**Adjusting the share of Hf replaced by Nb to set the elastic constant C44 of HfB2 (P6/mmm)**

This search aims to find the share of Hf replaced by Nb at which HfB2 (P6/mmm) attains an elastic constant C44 of 248.06 GPa, to within 2.00 GPa, using PBEsol calculations in VASP. Only the settings 0, 25, 75 and 100 % were available for the calculations, and any answer must be drawn from them.

The first run, at 25 %, gives 269.74 GPa. The result lies above the target, and with only one run the direction is unknown, so a second run follows at 75 %, giving 249.34 GPa. The value is therefore acceptable, and the search concludes after two runs in total.